The task was to find the biaxial strain in the (0001) plane that brought the volume per atom of MnCd4S5 (R3m) to 23.02 Å³, within 0.04 Å³. Each run was an LDA calculation done in VASP. We restricted ourselves to -3, -2, -1 and 0 %, because no calculations could be carried out at any other setting.

At 0 %, the first calculation gave 23.27 Å³. At this point the value was too high. We knew that stretching a crystal usually gives it more volume, so we chose -2 % as the next setting, on the side that this pointed to. It gave 22.76 Å³. A straight line through the last two runs reached the target at about -1.0 %. The nearest setting available was -1 %, which gave 23.03 Å³. That result fell within the tolerance of the target, and we ended the search after three runs.